The question addressed was at which biaxial strain in the (001) plane the volume per atom of NiSi2 (fluorite) attains 13.714 Å³, within 0.020 Å³. It was answered by PBE calculations performed with GPAW 26.7.0. The accessible settings are restricted to -1.2, 0, +1.2 and +2.4 %, and no runs are possible at any other value.

The search was started at +1.2 %. The result was 13.591 Å³. So far the result is too low. It is known that stretching a crystal usually gives it more volume. Accordingly, +2.4 % is chosen as the next setting, and 13.704 Å³ is obtained. The target of 13.714 Å³ is thus met within the tolerance, and the search is ended after two runs.